The task here is to find the biaxial strain in the (0001) plane at which MgTiO3 (R-3) has a strain normal to the plane of 0.59 %, allowing 0.10 % either way. The calculations use PBE in VASP 6.6.1. The settings at which I am able to carry out runs are -2, -1, +1 and +2 %.

The first run, at +2 %, gives -1.21 %. My result is too low at this point. Since a crystal that is stretched in a plane usually gets thinner across it, the next setting should be +1 %. It gives -0.62 %. The linear estimate from the last two runs puts the target at about -1.1 %. The nearest setting I can use is -1 %, and there I get 0.65 %. The result is close enough to the target, so I end the search after three runs.